Share of S replaced by Se as a control parameter for the band gap of MgS (rock salt)

For MgS (rock salt), the share of S replaced by Se required to bring the band gap to 1.794 eV, within 0.050 eV, was established by a series of PBEsol calculations with VASP 6.6.1. The search is limited to the values 0, 62.5, 75 and 100 %, at which calculations can be performed.

The first calculation, performed at 75 %, yielded 1.888 eV. The value was too high. To establish the direction of the change, a further run was carried out at 100 %, which gave 1.765 eV. The target is thus reached at 100 %, with 1.765 eV, after two runs in total.